Here the task is to find the biaxial strain in the (001) plane that brings the volume per atom of Si3Ge3N8 (Pm) to 11.490 Å³, with a tolerance of 0.020 Å³. The runs are done with MACE-MPA-0 in MACE 0.3.16. My calculations are limited to the following settings: -1.5, -0.75, 0, +0.75 and +1.5 %.

To start, I take 0 % and get 11.591 Å³.

So far the result is too high, and I know that stretching a crystal usually gives it more volume. That points me to −0.75 %. It gives 11.485 Å³. That meets the target 11.490 Å³ within the tolerance, and I stop.